# Search over biaxial strain in the (0001) plane for the in-plane stress of Sn3PO4F3 (R3)

Sn3PO4F3 (R3): vary biaxial strain in the (0001) plane until the in-plane stress is 0.13 GPa (tolerance 0.02 GPa). Calculated with PBE using Quantum ESPRESSO. Runs are available only at -1, -0.5, +0.5 and +1 %.

First run at -1 % gives -0.31 GPa. +0.5 % was chosen next because more stretching needs more tensile stress and the value so far is too low. It gives 0.05 GPa. Estimate by straight line: +0.83 %. Next run at +1 %: 0.17 GPa. Result: no setting qualifies. Closest is +1 % with 0.17 GPa. The target of 0.13 GPa lies between the values for +0.5 % and +1 %, two neighbouring settings, and interpolating linearly between them places it at about +0.83 %.